At what biaxial strain in the (100) plane does WMoSe2S2 (Cm) have a band gap of 0.95 eV, to within 0.01 eV? I find out with calculations in VASP 6.6.1, using r2SCAN+rVV10. The structures used here had been relaxed beforehand with r2SCAN+D3(BJ), not with the method of the calculations themselves. I can only run calculations at the following settings: -1.5, -0.75, 0, +0.75 and +1.5 %.

Beginning with 0 %, I get 1.01 eV.

The value is above the target. A single run does not tell me the direction, so I try +0.75 % next and get 0.96 eV. With this value inside the tolerance, the search is complete after two runs.